Searching over the strain along [010] under uniaxial stress for a chosen minimum direct gap of Mo4Se7S (Cm)

At what strain along [010] under uniaxial stress does Mo4Se7S (Cm) get a minimum direct gap of 1.107 eV, within 0.004 eV? Calculations with PBE+D3(BJ) in GPAW answer that. The available runs are at -1.6, -0.8, 0, +0.8 and +1.6 %, and computing at any other setting was not possible.

First try: +0.8 %, which gives 1.149 eV.

Since the value is too high and a single point gives no direction, I tried +1.6 % next, which gives 1.165 eV.

Based on a straight line through the previous two runs, about −1.30 % should do it. Running at −1.6 %, the nearest option, gives 1.083 eV.

From a linear estimate through the last two runs, the target should be near −0.66 %. The closest available setting, −0.8 %, gives 1.105 eV.

That is within tolerance of the target, so the search stops here.

If you want to check the numbers, every run is in the table below, in the order of the steps above.

```
strain (%)	minimum direct gap (eV)
0.8	1.149
1.6	1.165
-1.6	1.083
-0.8	1.105
```